Work function of GePb2C (R3m) as a function of thickness of a film with (11-20) faces

Which thickness of a film with (11-20) faces gives GePb2C (R3m) a work function of 4.114 eV, within 0.007 eV? This is found by calculation, with PBEsol in Quantum ESPRESSO. Calculations are limited to 4.9, 6.6, 8.2 and 9.9 Å.

A first run is made at 8.2 Å. It gives 4.024 eV. The value is below the target. With only one run the direction is unclear, so 4.9 Å is tried next, giving 4.135 eV.

The target lies between the results at 4.9 Å and 8.2 Å, so the next run is at 6.6 Å. It gives 4.111 eV. This is close enough, and the search ends.